**Which of the crystals that contain aluminium has the wanted Young's modulus**

The task is to pick from 12 crystals that contain aluminium the one whose Young's modulus is 69 GPa, to within 10 GPa. Each candidate in turn is calculated with PET-OMAD-S, using UPET. From earlier calculations, the candidates have these formation energies:

```
candidate           formation energy (eV/atom)
Al2AsP (Pmmm)                          -0.2967
Al2Ga4P3N3 (P3m1)                      -0.4787
Al5GaN6 (P4/mmm)                       -1.1824
AlGa5As6 (Cm)                          -0.3258
Sc4AlN5 (C2/m)                         -1.8964
Al5Tl2 (C2/m)                           0.1472
Al2Ga3InSb6 (P31m)                     -0.1049
Al6PN5 (P3m1)                          -1.1900
Al2HgTe4 (I-4)                         -0.3362
Ti2NbAl5 (Pmm2)                        -0.3867
MgZrAl4N6 (Cm)                         -1.4080
NbAl2Ru (I-4m2)                        -0.3546
```

In crystals that contain aluminium, a higher formation energy tends to come with a lower Young's modulus. Earlier results show this, and it steers the next pick.

Starting with Al5GaN6, we obtain 478 GPa.

The value is too high. Next comes Al5Tl2, whose formation energy is higher, at 0.1472 eV/atom. It gives 35 GPa.

A linear estimate from the last two points gives a formation energy of about 0.0452 eV/atom. Of those left, Al2Ga3InSb6 comes nearest, with -0.1049 eV/atom. It gives 63 GPa.

The target was 69 GPa, and this crystal meets it. We stop after three runs.